# On the share of Mg replaced by Li required for a given lattice parameter b of BaCaMg2Zn2 (Amm2)

At which share of Mg replaced by Li does the lattice parameter b of BaCaMg2Zn2 (Amm2) come to 6.167 Å, within 0.007 Å? Calculations with PBE, carried out in SIESTA, are used to answer this. The settings for which runs can be made are limited to 0, 25, 50, 75 and 100 %. Values between or beyond these cannot be calculated.

At 50 %, the first calculation yields 6.077 Å. This value is too low. Since a single run does not show in which direction to move, a second run is made at 25 %. It gives 6.137 Å. Since the last step went the right way but fell short, the next run is at 0 %. It yields 6.166 Å. This lies within the tolerance of the target value, and no further runs are needed.